**Tuning the transverse speed of sound of NaInS2 (R-3m) by share of In replaced by Sc**

At what share of In replaced by Sc does NaInS2 (R-3m) attain a transverse speed of sound of 2.68 km/s, to within 0.04 km/s? Calculations with PET-OMAD-S in UPET 0.3.1 are used to answer this. Calculations are available only at the following settings: 0, 33.3, 66.7 and 100 %.

The initial setting is 66.7 %. This gives 3.13 km/s.
As the result exceeds the target and its dependence on the setting is not yet known, a second point is taken at 0 %, which gives 2.69 km/s.
This is within the tolerance around the target, and no further runs are needed. The search required two runs in total.